The question is which of 14 crystals that contain germanium has a minimum direct gap of 1.21 eV, within 0.10 eV. The minimum direct gap is calculated with LAK in VASP, one candidate at a time. Geometries were taken from an r2SCAN relaxation done beforehand.

The table below gives the known mean atomic mass of every candidate.

```
candidate   structure  mean atomic mass (u)
Mg2HfGeSe6         R3                  77.4
K2GeBr6         Fm-3m                  70.0
Ge2Se3S            C2                  69.0
Si3Ge2SnC2         Pm                  46.5
Zn4Si3GeN8         P1                  33.2
BaGe2O5           P-1                  45.3
Si3GeO8            C2                  23.7
CaGaGeH          P3m1                  45.9
Ge2SnTe2Se       P3m1                  99.7
CsGeI3         P4/mbm                 117.2
Si7Ge9             Cm                  53.1
MgGeO3           Pnma                  29.0
SiGeSn2O8         R3m                  38.8
ZnGeP2          I-42d                  50.0
```

Candidates are chosen with one trend in mind. In earlier results for crystals that contain germanium, those with a higher mean atomic mass mostly show a smaller minimum direct gap.

First, ZnGeP2 is calculated. It gives 2.01 eV.

The last result is too high. A higher mean atomic mass should help, so Ge2Se3S (69.0 u) is calculated. It gives 2.57 eV.

This goes against the rule of thumb. Ge2Se3S moved the result away from the target. Factors other than the mean atomic mass play a part. Going to a higher mean atomic mass because the value is too high: Ge2SnTe2Se, mean atomic mass 99.7 u, result 0.76 eV.

The value is too low. The next crystal, Mg2HfGeSe6, has a lower mean atomic mass of 77.4 u. The result is 0.61 eV.

The result for Mg2HfGeSe6 moved away from the target, against the rule of thumb. So the mean atomic mass is not all that counts. The search goes on. With the result below the target, the next choice is K2GeBr6, which has a lower mean atomic mass of 70.0 u. Its result is 1.15 eV.

This matches the target of 1.21 eV within the tolerance. The search ends with this crystal.